### Reaching a target width of the top valence band in GaN (wurtzite) by varying the biaxial strain in the plane normal to [001]

The question: at which biaxial strain in the plane normal to [001] does the width of the top valence band of GaN (wurtzite) reach 3.11 eV, within 0.02 eV? Calculations with LDA in the unnamed code answer it. Only the settings -3, -2.4, -1.8, -1.2, -0.6 and 0 % are open to us.

First run: at 0 %, the result is 2.92 eV. The search starts at the edge of the range of settings. That first value is already too low. So every remaining candidate lies on one side. Next comes −1.2 %. The result is 3.05 eV. A straight line through the last two runs reaches the target at about −1.75 %. The nearest available setting is −1.8 %. It gives 3.12 eV. The target was 3.11 eV. This result lies within the tolerance, so we stop after three runs.

Here is the full list of runs, in the order in which they were made.

```
strain (%)  top valence band width (eV)
0                                  2.92
−1.2                               3.05
−1.8                               3.12
```